We want to find the biaxial strain in the (001) plane at which the volume per atom of ZnAl2SnN4 (Pm) reaches 12.05 Å³, within 0.02 Å³. To answer this, we run calculations with PET-MAD-S 1.6 in UPET 0.3.1. Our runs are limited to the settings -1, 0, +1 and +2 %.

At +2 %, our first run yields 12.22 Å³. So far the result is too high. We know that stretching a crystal usually gives it more volume. This points to +1 %, which yields 12.06 Å³. The search stops here, with two runs in total, because this value matches 12.05 Å³ closely enough.